Calculations with PET-OMAD-S (UPET 0.3.1) are used to find the biaxial strain in the (001) plane that brings the maximum zone-centre phonon frequency without LO shift of MgAg (CsCl type) to 216 cm⁻¹, within 1 cm⁻¹. Calculations are available only at the following settings: -1.5, 0, +1.5 and +3 %.

An initial run at +3 % gives 204 cm⁻¹.

An extreme setting was tried first. Its result was too low, which leaves only the settings on one side of it. Of these, +1.5 % is run next and gives 208 cm⁻¹.

Taking the last two results as linear gives about −1.5 % for the target. The nearest available setting is −1.5 %, with 216 cm⁻¹.

This agrees with the target within the tolerance. The search ends after three runs.

The table below lists every run in the sequence in which it was carried out.

```
strain (%)	max. phonon at Γ, no LO shift (cm⁻¹)
3	204
1.5	208
-1.5	216
```